Finding the biaxial strain in the (110) plane that gives RuSn2 (I4/mcm) a chosen mean nearest-neighbour distance

The aim is to find the biaxial strain in the (110) plane at which RuSn2 (I4/mcm) has a mean nearest-neighbour distance of 2.7721 Å, within 0.0020 Å. Method: PET-OMAD-S in UPET. The available settings are -2, -1, 0, +1 and +2 %, and no others can be run.

A run at −1 % yields 2.7591 Å. The current value is too low. It is known that stretching a crystal usually moves its atoms apart. This points to +1 %, and the run there gives 2.7759 Å. The target lies between the results at −1 % and +1 %. The next run, at 0 % between them, gives 2.7717 Å. 0 % gives 2.7717 Å. That meets the target, after three runs. An interpolation between the runs gives about +0.10 % for exactly 2.7721 Å.